Take TaWMo2Se8 (P3m1). Which biaxial strain in the (0001) plane gives it a volume per atom of 20.0 Å³, to within 0.1 Å³? We'll find out by running GFN1-xTB in tblite. The choices are -2, -1, 0, +1 and +2 %. Those are the only settings we can run.

The first run is at 0 %, and it gives 19.3 Å³. The last value was too low. We know stretching a crystal usually gives it more volume. That tells us the side to search. +1 % is next, and it gives 19.7 Å³.

Put a straight line through those two points. The target sits at roughly +1.8 %. We run +2 %, the nearest setting, and get 20.0 Å³. This one is within the tolerance. So we are finished. It took three runs.